Calculations with SCAN in VASP are run on one candidate at a time to find which of 9 crystals of space group I-4 has an effective hole mass of 0.41 mₑ, within 0.06 mₑ. Structures come from an earlier relaxation with r2SCAN.

The band gap of each candidate, from earlier calculations, is listed below.

```
candidate,band gap (eV)
ScHf2TaO8,4.160
Al2HgS4,2.396
Ga2HgS4,1.947
LuHf2TaO8,4.235
In2HgS4,1.465
MgCdGe2P4,1.681
ZnGa2S4,2.865
YHf2TaO8,4.297
MgCdSn2P4,1.188
```

Earlier results for crystals of space group I-4 show that those with a larger band gap mostly have a larger effective hole mass, which guides the choice. Candidate one is ZnGa2S4: 0.48 mₑ. The last result is too high, so a crystal with a smaller band gap comes next: Al2HgS4, at 2.396 eV. It gives 1.58 mₑ. Contrary to the rule of thumb, the result for Al2HgS4 moves away from the target, so the band gap is only a rough guide. The search continues. As the value is above the target, MgCdSn2P4 is chosen next for its smaller band gap of 1.188 eV. It yields 0.25 mₑ. Drawing a straight line through the last two points gives a band gap of roughly 1.333 eV. Nearest among the rest is In2HgS4 (1.465 eV), yielding 0.42 mₑ. The search ends with In2HgS4: 0.42 mₑ, within tolerance, after four runs.